**Selecting among crystals that contain arsenic by heat capacity at 300 K**

The search looks among 11 crystals that contain arsenic for one with a heat capacity at 300 K of 23.5 J/(K·mol of atoms), within 0.2 J/(K·mol of atoms). Candidates are calculated one by one with PET-OMAD-S in UPET.

The table lists the mean nearest-neighbour distance of each candidate from earlier calculations.

| candidate | structure | mean nearest-neighbour distance (Å) |
|---|---|---|
| In4AsP3 | I-42m | 2.557 |
| Al3As2P | I-4m2 | 2.419 |
| Ga2BAs3 | P3m1 | 2.258 |
| LaAs | rock salt | 3.069 |
| LiCdAs | half-Heusler | 2.700 |
| GaAs | zinc blende | 2.453 |
| SrAs2O6 | P-31m | 1.940 |
| In3AsP2 | P3m1 | 2.560 |
| B6Sb5As | Cm | 2.179 |
| Ba2Mg4BiAs3 | Cm | 2.838 |
| AlB2AsP2 | I-4m2 | 2.078 |

For crystals that contain arsenic, earlier results link the mean nearest-neighbour distance to the heat capacity at 300 K: where the mean nearest-neighbour distance is larger, the heat capacity at 300 K is mostly higher. The choice of candidates follows this.

A first calculation for Ga2BAs3 yields 22.1 J/(K·mol of atoms). This is too low, so a crystal with a larger mean nearest-neighbour distance is next: GaAs, at 2.453 Å. It gives 23.4 J/(K·mol of atoms). The crystal matches the target of 23.5 J/(K·mol of atoms). The search ends after two runs.